Finding the biaxial strain in the (0001) plane that gives ZrVN2 (P-3m1) a chosen maximum zone-centre phonon frequency without LO shift

We seek the biaxial strain in the (0001) plane at which ZrVN2 (P-3m1) has a maximum zone-centre phonon frequency without LO shift of 599.79 cm⁻¹, to within 3.00 cm⁻¹, and we use PBEsol in the unnamed plane-wave code to find it. The setting must come from the list -4.5, -3, -1.5 and 0 %, as these are the only values at which a run is possible.

We start the search at −3 %, which gives 621.65 cm⁻¹. We are above the target but cannot yet tell which way to move, so we calculate at −1.5 % as well. This gives 601.74 cm⁻¹. With this value inside the tolerance, the search stops. It takes two runs in all.